### Searching crystals of space group Cmcm for a wanted maximum zone-centre phonon frequency without LO shift

The question here is which of 12 crystals of space group Cmcm reaches a maximum zone-centre phonon frequency without LO shift of 188 cm⁻¹, give or take 20 cm⁻¹. We calculated the maximum zone-centre phonon frequency without LO shift one candidate at a time, using HSE06 in the unnamed plane-wave code. We start from the volumes per atom of the candidates, which were calculated before:

| candidate | volume per atom (Å³) |
|---|---|
| ZrV2C | 12.687 |
| TiSi2 | 14.004 |
| ZrSn2 | 22.832 |
| NbSi2 | 14.820 |
| NbV2C | 11.652 |
| ZrGa2 | 18.350 |
| VB | 8.805 |
| MgSiO3 | 8.088 |
| Ti2V | 15.720 |
| Ti3Ru | 15.546 |
| MoSi2 | 13.435 |
| MoB | 10.147 |

Our choice was guided by earlier results for crystals of space group Cmcm, where those with a larger volume per atom mostly have a lower maximum zone-centre phonon frequency without LO shift.

The first candidate is Ti2V, and its maximum zone-centre phonon frequency without LO shift comes out as 285 cm⁻¹. The result is too high. ZrGa2, with a volume per atom of 18.350 Å³, is a candidate with a larger volume per atom, and it gives 253 cm⁻¹. This is higher than we want, so we went to ZrSn2, whose volume per atom of 22.832 Å³ is larger. We get 200 cm⁻¹. This matches 188 cm⁻¹ within the tolerance, so the search is over.